Here is the question. Which of these 10 single layers has a band gap of 1.75 eV, within 0.20 eV? We calculate the band gap one candidate at a time, with rSCAN in VASP.

The table below lists the mean nearest-neighbour distance for each candidate. These values come from earlier calculations.

```
candidate  mean nearest-neighbour distance (Å)
TaInPCl                                  2.515
AlN                                      1.791
Cd2AsBr                                  2.638
AlAs                                     2.340
AlSb                                     2.553
SnSe                                     2.716
WMoSe2S2                                 2.444
AlP                                      2.258
ZnCl2                                    2.460
BN                                       1.442
```

For single layers, a larger mean nearest-neighbour distance mostly goes with a smaller band gap. That is what earlier results show. So it guides which candidate we pick.

We start with AlSb. The result is 1.21 eV.

That is too low. So we want a crystal whose mean nearest-neighbour distance is smaller. We take WMoSe2S2, with a mean nearest-neighbour distance of 2.444 Å. It gives 1.68 eV.

This meets 1.75 eV within the tolerance. So the search has found its crystal.